The search covers 12 crystals of two elements. The goal is a reflectance at 589 nm of 24.09 %, within 2.00 %. Each candidate is calculated in turn with r2SCAN in VASP.

Earlier calculations give the band gap for each candidate. They are listed below.

```
candidate          band gap (eV)
Mo3P2 (P4/mbm)               0.0
Al4C3 (R-3m)                 1.7
TaAg (CsCl type)             0.0
IrGe (Pnma)                  0.0
SiC (zinc blende)            1.7
Au5Sn (R32)                  0.0
W2Si (P-31m)                 0.0
ZnSe (rock salt)             0.0
IrSi (Pnma)                  0.0
SnSe2 (Pbcn)                 0.0
In2Te3 (I4_1md)              1.6
SiO2 (P3_221)                6.6
```

For crystals of two elements, earlier results link band gap and reflectance at 589 nm. A larger band gap usually comes with a lower reflectance at 589 nm. The next candidate is chosen on this basis.

The search starts with SiO2, whose reflectance at 589 nm is 4.54 %. Since this falls short of the target, the search moves to a smaller band gap. Al4C3 has 1.7 eV and gives 23.07 %. This crystal matches the target. The search ends after two runs.